### Biaxial strain in the (11-20) plane as a control parameter for the volume per atom of ScZnInO4 (R3m)

This section describes a search for the biaxial strain in the (11-20) plane that brings the volume per atom of ScZnInO4 (R3m) to 12.88 Å³, with a tolerance of 0.02 Å³. All runs use r2SCAN in VASP. Calculations can be performed only at 0, +0.75, +1.5 and +2.25 %.

The first run is made at 0 % and gives 12.70 Å³. The next setting is +1.5 %, since the value so far is too low and stretching a crystal usually gives it more volume. The run with +1.5 % returns 12.89 Å³. With this result inside the tolerance, the search is complete after two runs. If the results are interpolated, a value of exactly 12.88 Å³ corresponds to a setting of about +1.421 %.